Finding among crystals that contain indium a crystal with a given longitudinal speed of sound

The target is a longitudinal speed of sound of 6.9 km/s, within 0.2 km/s, and the candidates are 16 crystals that contain indium. Calculations with MACE-MPA-0 in MACE are run for one candidate after another.

For all candidates, the mean atomic mass is available before the search begins. The values are as follows.

```
candidate    structure  mean atomic mass (u)
ScInO3             R3c                  41.6
AlIn5WO12           P1                  51.4
AlIn2As3          P3m1                  80.2
GaInN2            P3m1                  53.1
AlGa4InN6           Cm                  42.1
Sc3In2N5          R-3m                  43.5
LuScIn2O6        P-3m1                  54.6
In2Ru             Fddd                 110.2
ZnIn4CdS8        F-43m                  63.8
GaIn10Sn            C2                 111.4
AlGaIn2AsP3         Cm                  61.8
In3Au3Sb2         Pmm2                 147.4
In2CuSn2          C2/c                 106.1
In4BAsP4          Imm2                  66.9
AlGaInSb3           Cm                  96.1
In3As2P           Pmm2                  87.5
```

Earlier results for crystals that contain indium show that those with a higher mean atomic mass mostly have a lower longitudinal speed of sound. The next candidate is chosen with this in mind.

The first calculation is for In3Au3Sb2. Its longitudinal speed of sound comes out as 2.6 km/s.

Because the value is too low, the search turns to AlGaIn2AsP3, which has a lower mean atomic mass (61.8 u). The calculation gives 5.3 km/s.

Since the value is too low, a candidate with a lower mean atomic mass is chosen next. This is ScInO3, whose mean atomic mass is 41.6 u, and its result is 6.9 km/s.

That meets the target of 6.9 km/s within the tolerance, and the search stops after three runs.